**A target transverse speed of sound among crystals of four elements**

The aim is to find, among 8 crystals of four elements, one with a transverse speed of sound of 2.24 km/s, within a tolerance of 0.04 km/s. The calculations use PBEsol in the unnamed code and are done one candidate at a time. Each candidate's mean atomic mass is known in advance and appears in the table below.

| candidate | mean atomic mass (u) |
|---|---|
| Pb3BPO3 (P6_3/mmc) | 89 |
| AgPdSnSb (P3m1) | 114 |
| CdPbAsP (Cc) | 106 |
| ScGaP2O8 (P-4) | 25 |
| HfTa2CN2 (P3m1) | 97 |
| Mg2Zn3SeS4 (I-4m2) | 45 |
| MgCu3Se2S2 (P3m1) | 55 |
| TlAgHg2Te4 (I-42m) | 153 |

We rely on a trend seen in earlier results for crystals of four elements. Those with a higher mean atomic mass mostly have a lower transverse speed of sound.

1. The search begins with Pb3BPO3, and the result is 1.70 km/s.
2. Too low. Moving to a lower mean atomic mass, the search takes MgCu3Se2S2, at 55 u, which returns 1.79 km/s.
3. The value lies below the target. The next candidate, ScGaP2O8, has a lower mean atomic mass of 25 u and yields 2.24 km/s.

That matches the target of 2.24 km/s, so this crystal is the one sought.